# Finding the strain along [1-100] under uniaxial stress at which PtO2 (P6_3mc) reaches a target density

Find the strain along [1-100] under uniaxial stress at which PtO2 (P6_3mc) has a density of 10.467 g/cm³, within 0.005 g/cm³. The runs use PBE+D3(BJ) in VASP. Runs are possible only at -3, -2, -1 and 0 %.

We begin at 0 % and obtain 10.430 g/cm³. With the value too low and given that stretching a crystal usually lowers its density, the search moves to -1 %. Result: 10.465 g/cm³. This is within the tolerance, and the search stops here, after two runs.